Out of 8 crystals of space group C2, which one comes to a density of 7.360 g/cm³, within 0.200 g/cm³? We check the candidates one after another with PBE in GPAW.

The table below gives the mean atomic mass, which is known for all candidates:

| candidate | mean atomic mass (u) |
|---|---|
| Cu3Au7 | 156.94 |
| Zn2Ge2As3P | 66.47 |
| Si4GeSnO12 | 27.54 |
| Al2Ga3InAs6 | 68.96 |
| Si2CO6 | 18.24 |
| ZrTaSi2Ge2 | 78.93 |
| Si3Ge5Sn2C10 | 40.25 |
| CsCrP2Se7 | 72.70 |

Earlier results for crystals of space group C2 offer a useful guide: those with a higher mean atomic mass mostly have a higher density as well.

First up is Si2CO6, and its density is 2.825 g/cm³.

That is too low, so the next pick has a higher mean atomic mass: ZrTaSi2Ge2, at 78.93 u. It gives 7.993 g/cm³.

A linear estimate from the last two results points to a mean atomic mass near 71.50 u. Of those still untested, CsCrP2Se7 is closest at 72.70 u, and it comes out at 3.807 g/cm³.

So the search closes without a find. To reach the target of 7.360 g/cm³, the guiding rule and the numbers gathered so far call for a mean atomic mass between 72.70 u and 78.93 u. None of the candidates left to try sits there, and the nearest value we saw was 7.993 g/cm³, for ZrTaSi2Ge2.